The target for NiF2 (rutile) is a band gap of 1.078 eV, within 0.007 eV. The setting to find is the biaxial strain in the (001) plane, and PBEsol calculations in VASP 6.6.1 are used for it. The choice is limited to -2.4, -1.2, 0, +1.2 and +2.4 %. Settings in between can't be run.

A first run at 0 % comes out at 1.094 eV. That is too high. One run alone does not tell which way to go, so the next is at -1.2 %. It gives 1.126 eV. That step went the wrong way, so the next run is on the other side, at +2.4 %. It gives 1.026 eV. The target is crossed somewhere between 0 % and +2.4 %, so we try +1.2 %. The result is 1.060 eV. The search ends without a match. The target of 1.078 eV falls between the results for 0 % and +1.2 %, two neighbouring settings, and neither result is close enough. 0 % comes nearest with 1.094 eV. Interpolating linearly puts the target at about +0.6 %.